## The refractive index at 589 nm with excitons as a search criterion across crystals of three elements

Target: a refractive index at 589 nm with excitons of 2.025, within 0.030. Candidates: 14 crystals of three elements. Method: G0W0+BSE in VASP 6.6.1, one candidate per run. The crystal structures were relaxed with r2SCAN beforehand. The table lists the energy of the first bright exciton of each candidate, taken from earlier calculations.

```
candidate  structure  first bright exciton (eV)
ZrSiO4      I4_1/amd                        6.8
BaWO4         I4_1/a                        5.2
WSnO5             C2                        3.9
CaTiO3           R3c                        4.6
TiZnO3           R-3                        4.9
SrWO4         I4_1/a                        5.7
HfSnS4           I-4                        3.0
Ge4PbO9           C2                        4.8
TiGe3O8        P-4m2                        5.6
CdTiO3           R3c                        3.9
CaWO4         I4_1/a                        5.0
HfZnO3           R-3                        5.5
Ti3GeO8        P-4m2                        4.8
LiAlO2      I4_1/amd                        8.9
```

The choice follows a trend from earlier results for crystals of three elements: where the energy of the first bright exciton is higher, the refractive index at 589 nm with excitons is mostly lower.

1. The first candidate is CaTiO3. Its refractive index at 589 nm with excitons comes out at 2.249.
2. Since the value is too high, we try SrWO4. Its energy of the first bright exciton of 5.7 eV is higher. The result is 1.873.
3. A linear estimate from the last two results points to an energy of the first bright exciton near 5.3 eV. The closest remaining candidate is BaWO4 (5.2 eV). Its result is 1.828.
4. Against expectation, BaWO4 moved the result away from the target. Energy of the first bright exciton is only part of the picture. The search continues. Since the value is too low, we try Ge4PbO9. Its energy of the first bright exciton of 4.8 eV is lower. The result is 2.046.

This crystal is the one sought, and the search stops.